We seek the biaxial strain in the (001) plane that brings the mean nearest-neighbour distance of GaIn2Se3 (C2/m) to 2.558 Å. The tolerance is 0.002 Å. Calculations use PBE+D3(BJ) in Quantum ESPRESSO. Calculations are available only at -4.5, -3, -1.5 and 0 %.

A first run at 0 % yields 2.595 Å.

So far the value is too high. The next setting is −3 %, chosen because stretching a crystal usually moves its atoms apart. It gives 2.565 Å.

The direction is right. The step was not large enough, so we continue to −4.5 %. It gives 2.554 Å.

Between the neighbouring settings −4.5 % and −3 %, the result passes through the target of 2.558 Å. Neither setting is within the tolerance. The nearest result is 2.554 Å at −4.5 %. By linear interpolation, the target would be reached at about −4.0 %.